**Finding the biaxial strain in the (001) plane that gives Al4CoNiPt2 (Amm2) a chosen volume per atom**

For Al4CoNiPt2 (Amm2), we look for the biaxial strain in the (001) plane at which the volume per atom comes to 13.653 Å³, within 0.030 Å³. Each run is a calculation with PBEsol in VASP. Calculations are available only at the following settings: 0, +1.5, +3 and +4.5 %.

A first run at 0 % yields 13.017 Å³. The value so far is too low. Since stretching a crystal usually gives it more volume, the next setting should lie on the side this indicates, so we try +1.5 %. It gives 13.197 Å³. A straight line through the last two runs reaches the target at about +5.3 %. The nearest available setting is +4.5 %, which gives 13.643 Å³. The result lies within the tolerance, so no further runs are needed.